### The thickness of a film with (0001) faces at which SiO2 (P3_221) reaches a given minimum direct gap

The target is a minimum direct gap of 5.75 eV for SiO2 (P3_221), within 0.01 eV. The setting to vary is the thickness of a film with (0001) faces. Each run uses HSE06@PBE in GPAW. Relaxation of the structures was done earlier, with PBEsol. Runs are possible only at 5.5, 9.1, 12.7 and 16.4 Å.

At 9.1 Å, the first run gives 5.68 eV.

Too low, and one run gives no direction. A second run follows at 12.7 Å. It gives 5.75 eV. This meets the target 5.75 eV. No further runs are needed.